**Target minimum direct gap for SiGe (wurtzite) and the strain along [0001] under uniaxial stress that yields it**

For SiGe (wurtzite), the strain along [0001] under uniaxial stress is changed until the minimum direct gap comes to 0.722 eV, within 0.020 eV. Method: r2SCAN. Program: the unnamed code. Runs are available only at -3.6, -2.4, -1.2 and 0 %.

Starting at 0 % gives 0.788 eV. The first run used the setting at the end of the range, and its value was too high. Only settings on one side remain. The next run uses -1.2 % and gives 0.670 eV. No setting meets the target. The target of 0.722 eV lies between the results for -1.2 % and 0 %, but neither is within the tolerance. The closest is -1.2 %, with 0.670 eV. A straight line between the two results reaches 0.722 eV at about -0.7 %.